Consider 11 cadmium-doped crystals that contain phosphorus. Using PBEsol in Quantum ESPRESSO 7.5, we calculate the change in volume per atom candidate by candidate until one reaches 1.4 % within 0.1 %. From earlier calculations we have the distance to the site's neighbours for each candidate. These values are shown below.

```
candidate    crystal structure                                                              defect  mean distance to neighbours (Å)
Al3GaSbAs2P                 Pm                                          Cd-doped, cell of 32 atoms                            2.633
AlGa2In3P6                P3m1                                          Cd-doped, cell of 36 atoms                            2.532
Al2Ga3InP6                Pmm2                                          Cd-doped, cell of 24 atoms                            2.505
BP                 zinc blende                                          Cd-doped, cell of 54 atoms                            2.301
In4As3P                  P-4m2                                          Cd-doped, cell of 32 atoms                            2.584
Al2Ga4P3N3                P3m1                                          Cd-doped, cell of 36 atoms                            2.202
AlGaAsP                    R3m                                          Cd-doped, cell of 28 atoms                            2.553
TlPF6                     R-3m  Cd-doped, −1% biaxial strain in the (0001) plane, cell of 32 atoms                            3.030
AlP                zinc blende                                          Cd-doped, cell of 32 atoms                            2.507
Al3GaAs2P2                  Cm                                          Cd-doped, cell of 32 atoms                            2.533
GaIn2As2P                 P3m1                                          Cd-doped, cell of 24 atoms                            2.573
```

Earlier results for cadmium-doped crystals that contain phosphorus show that distance to the site's neighbours and change in volume per atom mostly move in opposite directions, so that a larger distance to the site's neighbours tends to go with a smaller value of change in volume per atom. We use this to guide the choice among the candidates.

1. First we calculate Cd-doped In4As3P and obtain a change in volume per atom of -0.4 %.
2. The value lies below the target, so the next candidate should have a smaller distance to the site's neighbours. We take Cd-doped BP, with 2.301 Å, and obtain 3.2 %.
3. A linear estimate from the last two points places the target at a distance to the site's neighbours of roughly 2.443 Å. We therefore take Cd-doped Al2Ga3InP6 (2.505 Å), the nearest of those left, and obtain 1.4 %.

This is the crystal we were looking for, and it took three runs to find it.